### Minimum direct gap of CsCdF3 (cubic perovskite) and the biaxial strain in the (001) plane required for a given value

Which biaxial strain in the (001) plane gives CsCdF3 (cubic perovskite) a minimum direct gap of 4.43 eV, to a tolerance of 0.01 eV? Runs with PBEsol in VASP 6.6.1 settle the question. The available runs are limited to the settings -2.4, -1.6, -0.8 and 0 %.

Starting at 0 %, one obtains 4.34 eV. The search began at the end of the range. That first value was too low. So the remaining settings all lie on one side. Next comes -1.6 %, which gives 4.43 eV. The target of 4.43 eV is met at -1.6 %, with 4.43 eV, after two runs.